Tuning the density of states near the Fermi level of LaInN2 (P4/mmm) through the pressure

To find the pressure at which LaInN2 (P4/mmm) attains a density of states near the Fermi level of 0.23 states/eV per atom, within 0.01 states/eV per atom, we performed a series of r2SCAN calculations with GPAW. Since runs are possible only at 0, 3, 6 and 12 GPa, the answer is restricted to these values.

The search started from 0 GPa, which gives a value of 0.28 states/eV per atom. With the first run at the edge of the range giving too high a value, the search could continue in one direction only, and the run at 3 GPa then gave 0.25 states/eV per atom.

The straight line defined by the last two results crosses the target at approximately 5.0 GPa, so the next run was made at 6 GPa, the nearest available setting. It yields 0.22 states/eV per atom. This is close enough to the target of 0.23 states/eV per atom to fall within the tolerance, which ended the search.